A target minimum direct gap among crystals that contain magnesium

We seek, among 14 crystals that contain magnesium, a crystal whose minimum direct gap equals 0.9 eV to within 0.2 eV. Each candidate is computed in turn with HSE06@PBE in GPAW 26.7.0. Crystal structures were relaxed beforehand with PBE. The mean atomic mass of each candidate is already known and listed below.

| candidate | mean atomic mass (u) |
|---|---|
| Mg4SiSnO8 (C2/m) | 26.57 |
| BaMgS2 (R-3m) | 56.44 |
| Mg2Hg4SeS5 (P3m1) | 90.85 |
| MgPb2Br6 (P-3m1) | 102.01 |
| SrMgH4 (Cmc2_1) | 19.33 |
| MgZn2O3 (Imm2) | 33.84 |
| MgMoPb2O6 (C2/m) | 63.06 |
| Mg2Zn2TeSe3 (Fmm2) | 67.99 |
| MgZnSe2 (R-3m) | 61.91 |
| Mg2PCl (P3m1) | 28.76 |
| MgCdSeS (Pmm2) | 61.94 |
| Mg2Cd2HgTe5 (P3m1) | 111.20 |
| Mg5ZnO6 (C2/m) | 23.57 |
| SrLi2MgP2O8 (P-3) | 22.55 |

Among crystals that contain magnesium, a higher mean atomic mass has mostly gone with a smaller minimum direct gap in earlier results. The choice of candidates follows this trend.

We begin with Mg2Zn2TeSe3, obtaining 2.4 eV. Since the value is too high, MgPb2Br6 is tried next, having a higher mean atomic mass of 102.01 u. It yields 3.9 eV. With MgPb2Br6, the rule of thumb based on mean atomic mass fails, and the result moves away from the target. The search continues. A higher mean atomic mass is needed, and Mg2Cd2HgTe5 (111.20 u) is calculated next, returning 1.0 eV. This crystal is the one sought, and the search ends after three runs.